## Finding the strain along [001] under uniaxial stress at which Li2Te (antifluorite) reaches a set band gap

Question: which strain along [001] under uniaxial stress gives Li2Te (antifluorite) a band gap of 3.86 eV, within 0.02 eV? It is answered by runs with GLLB-SC in GPAW. All structures come from an earlier relaxation with PBEsol, a different method. The setting must be one of -4.5, -3, -1.5 and 0 %, as no other runs are possible.

To begin, -3 % is tried, giving 3.99 eV. Too high so far. A second run at 0 %, needed to see the direction, gives 4.28 eV. Drawing a straight line through the last two results puts the target at about -4.3 %, so -4.5 % is run next and gives 3.86 eV. That result is close enough to the target of 3.86 eV, and the search stops after three runs.

Listed below, in order of execution, are the runs described so far.

| strain (%) | band gap (eV) |
|---|---|
| -3 | 3.99 |
| 0 | 4.28 |
| -4.5 | 3.86 |